Finding the isotropic strain that gives In2HgTe4 (I-4) a wanted width of the top valence band

Question: at what isotropic strain is the width of the top valence band of In2HgTe4 (I-4) equal to 1.28 eV, within 0.01 eV? Method: PBEsol calculations with the unnamed plane-wave code. Only the settings -3, -1.5, -0.75 and 0 % are available for runs.

At 0 %, the first result is 1.12 eV. The first result, taken at an end of the range, was too low. That leaves settings on one side only, so we go on with -1.5 %, which yields 1.27 eV. The result is within the tolerance, so no more runs are needed. The search took two runs.